At which pressure does the lattice parameter b of Y2HfTiO7 (Cm) equal 3.712 Å, within 0.003 Å? Calculations with PBE in the unnamed code settle it. Settings are fixed in advance. They are 0, 2.5, 5 and 10 GPa, and runs are possible at these only.

The opening run uses 0 GPa. It yields 3.734 Å. The value so far is too high. It is known that pressure usually shortens the lattice parameters. The next setting is therefore 5 GPa. It gives 3.696 Å. The last two runs suggest, on a straight line, a setting of about 2.9 GPa. The nearest available one is 2.5 GPa. At 2.5 GPa, the value is 3.712 Å. The target is met. The search ends here, after three runs.